Picking a crystal by its minimum direct gap from crystals of space group I-42m

Among 11 crystals of space group I-42m, which one has a minimum direct gap of 0.7 eV, within 0.1 eV? I find out with mBJ calculations in VASP, one crystal at a time. All calculations start from structures relaxed with another method, r2SCAN. The mean atomic mass is known for all candidates. The table below shows it.

```
candidate,mean atomic mass (u)
ScTi2AuO6,43.4
HfZnAu2S4,95.8
ZrAl2PbO6,44.8
NaLaTi2O6,35.4
BeAl2SiAs4,48.8
GaIn3S4,67.8
Zn2AlAgSe4,72.7
HfAl2PbO6,53.6
ScTi2AgO6,34.5
CdAg2SnSe4,95.3
CdCu2SnTe4,108.6
```

For crystals of space group I-42m, a higher mean atomic mass has mostly gone with a smaller minimum direct gap in earlier results, and this guides my choice. I start with NaLaTi2O6. The calculation gives 3.0 eV. The result is above the target. I therefore choose CdAg2SnSe4, with a higher mean atomic mass of 95.3 u, and get 0.7 eV. This is the crystal I was after, which ends the search.